## Computational search for a given minimum direct gap in crystals that contain gallium

The minimum direct gap of 9 crystals that contain gallium is computed candidate by candidate at the PBE+D3 level in CP2K until a value of 0.29 eV within 0.06 eV is obtained.

For each candidate, the mean nearest-neighbour distance obtained in earlier calculations is summarised in the table below.

| candidate | mean nearest-neighbour distance (Å) |
|---|---|
| GaAlP2 (R3m) | 2.37 |
| Ga2InP3 (P3m1) | 2.40 |
| GaAgTe2 (I-42d) | 2.69 |
| GaInBP3 (P3m1) | 2.21 |
| GaCuTe2 (I-42d) | 2.61 |
| Ga3AsP2 (Imm2) | 2.38 |
| GaAgO2 (P6_3/mmc) | 2.04 |
| NaGaH4O4 (P2/m) | 1.21 |
| Al3GaSb4 (I-42m) | 2.69 |

The choice of candidates is guided by earlier results for crystals that contain gallium, in which those with a larger mean nearest-neighbour distance mostly show a smaller minimum direct gap.

NaGaH4O4 is calculated first and gives 2.93 eV.

The result lies above the target, and the next candidate is therefore GaCuTe2, whose mean nearest-neighbour distance is larger at 2.61 Å. A value of 0.27 eV is obtained.

The target of 0.29 eV is thus met by this crystal, and no further candidates were examined.